**Finding the strain along [0001] under uniaxial stress that gives SiSn2Pb (R3m) a chosen volume per atom**

Our question: at what strain along [0001] under uniaxial stress does the volume per atom of SiSn2Pb (R3m) reach 32.04 Å³, within 0.03 Å³? We answer it with PBEsol calculations in VASP 6.6.1. The answer must come from the settings we can actually run. Those are -2, -1, 0, +1 and +2 %, and only those.

We begin with a run at 0 %. It returns 32.29 Å³.

We are too high at the moment. Recall that stretching a crystal usually gives it more volume. This points us to −1 %, which gives 32.12 Å³.

We are closer, yet not there. Going further, to −2 %, we get 31.95 Å³.

None of the settings gives a result within the tolerance. The target of 32.04 Å³ is bracketed by the neighbours −2 % and −1 %. Of these, −1 % comes closest, with 32.12 Å³. If we join the two results by a straight line, the target sits at about −1.5 %.